Goal: find one of 8 crystals that contain lead with a minimum direct gap of 2.253 eV, within 0.100 eV. Candidates are calculated one by one with r2SCANh in VASP. The structures used here come from an earlier relaxation with PBE.

For all candidates, the mean atomic mass is known in advance:

```
candidate  structure  mean atomic mass (u)
Pb2TeSe         P3m1                155.24
Si6SnPb        P-42m                 61.80
TiSnPb2O6     P4/mmm                 67.70
Sc2PbS4         Pnma                 60.76
Sc2PbTe4        Pnma                115.36
ScTaPb2O6       Pmm2                 73.63
Pb2SeS          C2/m                131.36
PbTiO3          P4mm                 60.61
```

For crystals that contain lead, earlier results link the two properties. Those with a higher mean atomic mass mostly have a smaller minimum direct gap. The next candidate is chosen on this basis.

First candidate: PbTiO3. Result: 3.925 eV. Above the target, so we move to a higher mean atomic mass. Sc2PbTe4 has 115.36 u and gives 1.585 eV. Below the target, so we move to a lower mean atomic mass. ScTaPb2O6 has 73.63 u and gives 3.849 eV. No crystal was found. The mean atomic mass of the wanted crystal is expected to lie between 73.63 u and 115.36 u, given the results and the rule that guided the search. None of the remaining candidates falls there. The nearest value came from Sc2PbTe4: 1.585 eV. The search used three runs in total.